A target density among crystals that contain iron

This workflow searches 13 crystals that contain iron for one whose density equals 13.59 g/cm³ to within 0.40 g/cm³, calculating candidates one after another with PBE in Quantum ESPRESSO 7.5.

For all candidates the mean atomic mass is known in advance, as the following table shows.

| candidate | mean atomic mass (u) |
|---|---|
| LiScFe2O4 (P4/mmm) | 28 |
| MnFeAs (P-62m) | 62 |
| Mn2GaFeC (P4/mmm) | 49 |
| KFe2Se3 (Cmcm) | 65 |
| FeMo2 (Fmmm) | 83 |
| FeAu7 (Im-3m) | 179 |
| FeCo2 (CdI2 type) | 58 |
| FeO (rock salt) | 36 |
| Fe3RhN (Pm-3m) | 57 |
| MgZnFeNi (Pmm2) | 51 |
| MnFe5CoNi (P4/mmm) | 56 |
| Sr2ZrFeO6 (Fm-3m) | 42 |
| CrFeNi2P2 (P-62m) | 48 |

For crystals that contain iron, a higher mean atomic mass has mostly been found together with a higher density in earlier results. The search uses this to decide which candidate to calculate next. The first calculation, for LiScFe2O4, yields 4.61 g/cm³. This is too low, so the next candidate should have a higher mean atomic mass. The choice is FeMo2, whose mean atomic mass is 83 u, and it gives 9.48 g/cm³. The result falls short of the target, so the search moves to FeAu7, whose mean atomic mass of 179 u is higher. It gives 17.07 g/cm³. The search finishes without success after three runs. The computed values, read together with the selection rule, narrow the expected mean atomic mass to the range from 83 u to 179 u, and no candidate that has not yet been run lies within it. The closest of the completed calculations was for FeAu7, which gave 17.07 g/cm³.